### Share of As replaced by P needed for a given lattice parameter c in TaAs (NiAs type)

The question here is at which share of As replaced by P the lattice parameter c of TaAs (NiAs type) reaches 7.04 Å, within 0.02 Å. It is answered with PBEsol calculations in VASP 6.6.1. Calculations for this entry are available only at 0, 33.3, 50, 83.3 and 100 %.

Starting at 33.3 %, the calculation gives 6.89 Å.

The value lies below the target. With only one point it is unclear in which direction to move, so the next run is at 50 %. It gives 6.84 Å.

Since the step led away from the target, the next setting, 0 %, lies on the opposite side. It gives 7.03 Å.

This meets the target of 7.04 Å within the tolerance, and the search is complete.